The question is which of 10 crystals with the half-Heusler structure has a lattice parameter a of 6.0038 Å, within 0.0300 Å. It is answered by calculating the lattice parameter a of the candidates one by one, with PBE in VASP 6.6.1.

Each candidate has a known mean atomic mass, and these values are listed in the following table.

\begin{tabular}{lr}
\hline
candidate & mean atomic mass (u) \\
\hline
VRuSi & 60.0 \\
NiMoSi & 60.9 \\
HfRhSb & 134.4 \\
YPtBi & 164.3 \\
AlCuIr & 94.2 \\
LiMgAl & 19.4 \\
MnPtAs & 108.3 \\
CdCuSb & 99.2 \\
NbNiSi & 59.9 \\
HfNiSi & 88.4 \\
\hline
\end{tabular}

In earlier results for crystals with the half-Heusler structure, crystals with a higher mean atomic mass mostly showed a larger lattice parameter a. Candidates are therefore picked with this trend in mind.

The first candidate is AlCuIr, for which a lattice parameter a of 5.6995 Å is obtained.

The result lies below the target. For this reason MnPtAs is taken next, as its mean atomic mass is higher (108.3 u). A value of 6.0092 Å is obtained.

This crystal is therefore the one that was looked for, and the search is complete.